The search covers 14 crystals that contain strontium and seeks a bulk modulus of 43 GPa, within 5 GPa. Each step is one SevenNet-0 calculation in SevenNet. Table: volume per atom for each candidate, from earlier calculations.

| candidate | structure | volume per atom (Å³) |
|---|---|---|
| Sr4Hf3NbO12 | P-1 | 13.848 |
| Sr2TiMnO6 | Fm-3m | 11.806 |
| SrHf2PbO6 | Amm2 | 14.184 |
| SrCaTa2O6 | Amm2 | 12.632 |
| Sr2NbAlO6 | P4/mmm | 12.491 |
| BaSrHfSnO6 | P2/m | 14.383 |
| SrZrAl2O6 | P4/mmm | 10.380 |
| Sr2CrHgS4 | P4/mmm | 27.510 |
| SrMoSnO6 | P312 | 15.022 |
| SrRu2PbO6 | P4/mmm | 12.712 |
| Sr2TiN2F2 | I4/mmm | 15.055 |
| BaSrHfTiO6 | F-43m | 13.567 |
| BaSr2PbHF7 | Pm | 18.002 |
| BaSrNb2O6 | Fm-3m | 14.014 |

In earlier results for crystals that contain strontium, volumes per atom and bulk moduli mostly move in opposite directions. A larger volume per atom thus suggests a lower bulk modulus.

First candidate: SrMoSnO6, with 79 GPa. The result is above the target. A larger volume per atom is needed, so Sr2TiN2F2 (15.055 Å³) comes next and gives 87 GPa. Here the rule of thumb fails: Sr2TiN2F2 moved the result away from the target. Volume per atom is not the whole story. The search goes on. Since the value is too high, the next candidate has a larger volume per atom: BaSr2PbHF7, with 18.002 Å³. Result: 51 GPa. Too high, so next a crystal with a larger volume per atom: Sr2CrHgS4, at 27.510 Å³. It gives 41 GPa. With this result the target 43 GPa is met, and this crystal is the answer.